Which of 13 crystals that contain tellurium has a minimum direct gap of 2.762 eV, within 0.100 eV? The minimum direct gap is calculated for one candidate at a time with HSE06@PBE in GPAW 26.7.0. All structures used here were relaxed beforehand with PBE. The table below lists the known mean atomic mass of every candidate.

| candidate | mean atomic mass (u) |
|---|---|
| GeSnTe2 (Cm) | 111.6 |
| ZnBe3TeSe2S (Cm) | 51.3 |
| SrTe (rock salt) | 107.6 |
| Zn3HgTe4 (P3m1) | 113.4 |
| SnPbTeSe (R3m) | 133.1 |
| Mg6Te2SeS3 (P31m) | 48.0 |
| Zn6TeS5 (Cm) | 56.7 |
| Cd3HgTe4 (Pm) | 131.0 |
| RuTeSe (Pmn2_1) | 102.5 |
| NaSbTeSe (R3m) | 87.8 |
| Li2Te (antifluorite) | 47.2 |
| Zn6SnTe6Se (Cm) | 96.8 |
| Bi2Sb2Te5Se (Pm) | 137.8 |

Among crystals that contain tellurium, a higher mean atomic mass has mostly gone together with a smaller minimum direct gap in earlier results, and the choice of candidates is guided by this.

For ZnBe3TeSe2S, the first candidate, the minimum direct gap comes out as 2.542 eV.

The result lies below the target. Moving to a lower mean atomic mass, we calculate Li2Te (mean atomic mass 47.2 u) and find 3.902 eV.

Since the result is too high, the next candidate should have a higher mean atomic mass. We choose Mg6Te2SeS3, with 48.0 u, and obtain 2.734 eV.

This crystal matches the target of 2.762 eV within the tolerance and is the one that was looked for.